Which strain along [001] under uniaxial stress brings the volume per atom of Zn5Te4Se (Cm) to 27.285 Å³, within 0.020 Å³, was established by successive Stillinger-Weber calculations with LAMMPS. Calculations are available only at 0, +1, +2 and +3 %, so the search is confined to these settings.

At 0 %, the initial run yields 27.186 Å³. It is known that stretching a crystal usually gives it more volume. As the result so far was too low, the search continued with +2 %, yielding 27.399 Å³. From the last two runs, a linear estimate puts the target at roughly +0.9 %. The closest setting that can be used is +1 %, where the value is 27.289 Å³. That result falls within the tolerance, which brought the search to an end.

The following table gathers all of the runs described above, arranged in the order in which they were made.

```
strain (%)  volume per atom (Å³)
0                         27.186
2                         27.399
1                         27.289
```